At what share of Sn replaced by Ga does GeSn3 (P2/m) arrive at a lattice parameter b of 4.4680 Å, give or take 0.0040 Å? The search below answers this with PET-OMAD-S calculations in UPET 0.3.1. Runs are available at 0, 4.17, 8.33 and 16.67 % and at no other settings.

To begin with, a run at 16.67 % gives 4.3800 Å. The search began at the edge of the range, where the result turned out too low. That narrowed the options to settings on one side only, and the following run, with 4.17 %, gives 4.4456 Å. The direction was right and the distance too short. Going on to 0 % gives 4.4668 Å. This is within the tolerance of the target value, so no further runs are needed.